## Search for a target mean nearest-neighbour distance among crystals of space group Pnma that contain palladium

Which of 10 crystals of space group Pnma that contain palladium has a mean nearest-neighbour distance of 2.577 Å, within 0.010 Å? The mean nearest-neighbour distance is calculated for one candidate at a time with PET-OMat-S in UPET 0.3.1. The mean atomic mass of each candidate is already known:

```
candidate  mean atomic mass (u)
CoPdAs                       80
InPd2                       109
Pd2Ge                        95
HfPdSi                      104
PdGe                         90
ZnPd2                        93
GaPd2                        94
PdSi                         67
PdSn                        113
MnPd2                        89
```

Among crystals of space group Pnma that contain palladium, a higher mean atomic mass has mostly gone with a larger mean nearest-neighbour distance in earlier results. The choice of candidates follows this rule.

The first calculation, of Pd2Ge, yields 2.508 Å. Too low, so the search turns to a higher mean atomic mass, choosing HfPdSi (104 u), which gives 2.578 Å. It is thus the crystal sought, found after two runs.